For AlNiCu2 (P3m1), we search for the thickness of a film with (11-20) faces that brings the mean nearest-neighbour distance to 2.410 Å, accepting any result within 0.001 Å. All runs use MACE-MPA-0 in MACE. Runs are available at 4, 5.3, 6.7 and 8 Å and at no other settings.

The search opens with a run at 8 Å, which gives 2.417 Å. With the first run at a limit of the range and its value too high, the remaining choices all lie on one side. The run at 6.7 Å yields 2.416 Å. Since the last step helped but did not go far enough, we move on in the same direction to 5.3 Å. The result is 2.410 Å. This is within the tolerance, so the search is complete.